For K6ZnSe4 (P6_3mc), the pressure giving a density of 3.015 g/cm³ within 0.010 g/cm³ is searched for, using PET-MAD-S 1.6 as implemented in UPET 0.3.1. The settings considered here are restricted to 0, 0.5, 1 and 1.5 GPa.

An initial run is made at 0 GPa and results in 2.882 g/cm³.

It is known that pressure raises the density. With the current value too low, the calculation was therefore repeated at 1 GPa, which yielded 3.014 g/cm³.

With this value, the target of 3.015 g/cm³ is met within the tolerance, so the search was ended after two runs.